### The volume per atom of Ge4SnTe5 (I4/mmm) as a function of pressure

The task is to find the pressure that brings the volume per atom of Ge4SnTe5 (I4/mmm) to 25.669 Å³ within 0.100 Å³. To this end, calculations were performed with PBE in VASP. Runs are possible at 0, 2, 4 and 6 GPa and at no other settings.

The initial run was made at 4 GPa and produced 26.413 Å³.

Because pressure lowers the volume per atom, a value that is too high indicates which side of the range to pursue. The run at 6 GPa was chosen on that basis and yields 25.627 Å³. The result is within the tolerance, so no further runs are required.